The task is to find the strain along [110] under uniaxial stress that brings the volume per atom of MgSiP2 (I-42d) to 21.974 Å³. A deviation of up to 0.020 Å³ is accepted. We use BLYP in VASP. Only the settings -2, -1, 0, +1 and +2 % are available for runs.

The search begins at 0 %, with a result of 21.943 Å³. A value that is too low calls for a change of setting. Since stretching a crystal usually gives it more volume, the change went toward +2 %. This gave 22.105 Å³.

The results at 0 % and +2 % lie on either side of the target. The next setting, +1 %, lies between them. It gives 22.027 Å³. Two neighbouring settings, 0 % and +1 %, bracket the target of 21.974 Å³. Their results both fall outside the tolerance. No other settings lie between them. The best is 0 %, with 21.943 Å³. Interpolating in a straight line gives about +0.4 %.